### What share of Hg replaced by Cd gives HgS (zinc blende) the volume per atom we want?

The question here is which share of Hg replaced by Cd brings the volume per atom of HgS (zinc blende) to 24.72 Å³, within 0.03 Å³. We answer it with PET-OMAD-S calculations in UPET. The choice is limited to the settings that can actually be calculated, namely 0, 25, 50, 75 and 100 %.

We start at 75 % and get 24.87 Å³. That is too high, and a single run does not show which way to go, so the next run is at 25 %. It gives 25.17 Å³.

That was the wrong direction, so the next run goes the other way, to 100 %, and gives 24.74 Å³. With this result inside the tolerance, the search is complete after three runs.